Number of layers needed for a chosen band gap in Sn2SeS (Pmc2_1)

We look for the number of layers at which Sn2SeS (Pmc2_1) has a band gap of 0.62 eV. A deviation of up to 0.03 eV is accepted. Each run is an LDA calculation with GPAW. All calculations start from structures relaxed with r2SCAN+rVV10. The list of possible settings is fixed: 1, 2, 3 and 4 layers. Runs at other settings are not possible.

The search begins at 3 layers, with a result of 0.75 eV.

We are above the target. With one point the direction is unclear, so the next run is at 2 layers. It yields 0.89 eV.

That step moved away from the target. Going the other way, we try 4 layers. This gives 0.63 eV.

That is close enough to 0.62 eV. We stop after three runs.